This memo reports a search among 11 crystals of space group P2_1/c that contain oxygen for one with a band gap of 6.6 eV, to within 0.2 eV. Candidates are calculated one after another with r2SCAN using GPAW. Listed below is the mean atomic mass of each candidate, known in advance.

<table>
<tr><th>candidate</th><th>mean atomic mass (u)</th></tr>
<tr><td>Pb2O3</td><td>92</td></tr>
<tr><td>Ag3O4</td><td>55</td></tr>
<tr><td>HfSnO4</td><td>60</td></tr>
<tr><td>HfGeO4</td><td>53</td></tr>
<tr><td>LuScAl2O6</td><td>37</td></tr>
<tr><td>NaHSO4</td><td>17</td></tr>
<tr><td>WO2</td><td>72</td></tr>
<tr><td>CaCdC2O6</td><td>27</td></tr>
<tr><td>HfSiO4</td><td>45</td></tr>
<tr><td>AgO</td><td>62</td></tr>
<tr><td>TaNO</td><td>70</td></tr>
</table>

Guided by earlier results for crystals of space group P2_1/c that contain oxygen, where a higher mean atomic mass mostly came with a smaller band gap, the search picks candidates accordingly.

1. WO2 was calculated first and gives 0.0 eV.
2. The value is below target. A lower mean atomic mass should help, so NaHSO4 (mean atomic mass 17 u) was run next and gives 6.6 eV.

That matches the target of 6.6 eV, and the search ends after two runs.